Among crystals that contain vanadium, a crystal with a given elastic constant C11

Here 14 crystals that contain vanadium are searched for an elastic constant C11 of 486.29 GPa, within 20.00 GPa, with one candidate at a time calculated by PBEsol in GPAW.

Values of the formation energy for all candidates are available from earlier calculations and appear below.

| candidate | formation energy (eV/atom) |
|---|---|
| TiVSi2 (P4/mmm) | -0.237 |
| ZrVC2 (P4/mmm) | -0.510 |
| V2In (I4/mmm) | -0.002 |
| VFeBi (half-Heusler) | 0.129 |
| VWSi2Ge2 (P4/mmm) | -0.278 |
| VWSi3Ge (P4mm) | -0.379 |
| VAlFe2 (Heusler) | -0.459 |
| VWSi (half-Heusler) | 0.569 |
| TiVIrMo (F-43m) | -0.522 |
| Ti3VC4 (Pm-3m) | -0.796 |
| Ta2VN3 (P-62m) | -1.279 |
| TiVGe2 (P4/mmm) | -0.222 |
| TiVB2 (P4/mmm) | -0.381 |
| TiVC2 (P4/mmm) | -0.685 |

Since earlier results for crystals that contain vanadium show a higher formation energy mostly going with a lower elastic constant C11, the candidates are chosen accordingly.

Calculated first, TiVGe2 gives 169.25 GPa. Since the result is too low, the next candidate has a lower formation energy. This is Ta2VN3, at -1.279 eV/atom, and it gives 553.71 GPa. Too high a result calls for a higher formation energy, and Ti3VC4, with -0.796 eV/atom, gives 588.39 GPa. The result for Ti3VC4 went the wrong way, which shows that the formation energy is not the only thing that counts. The search continues from here. Next, because the value is too high, comes ZrVC2, whose formation energy of -0.510 eV/atom is higher. Its result is 489.60 GPa. Since this is within the tolerance of the target value, this crystal is the one that was looked for, found after four runs.